## The biaxial strain in the (0001) plane at which LaPd5 (P6/mmm) reaches a given strain normal to the plane

For LaPd5 (P6/mmm), the question is which biaxial strain in the (0001) plane brings the strain normal to the plane to 1.06 %, within 0.20 %. Runs with PBE in VASP settle it. Calculations are available only at the following settings: -3, -1.5, +1.5 and +3 %.

At +3 %, the starting point, the result is −2.63 %.
It helps here to recall that a crystal that is stretched in a plane usually gets thinner across it. The value obtained so far is too low, so the next run uses +1.5 %, on the side this indicates, and yields −1.31 %.
A straight line through the last two points meets the target at about −1.2 %. The nearest available setting, −1.5 %, yields 1.20 %.
With this result inside the tolerance, the search is complete. It took three runs.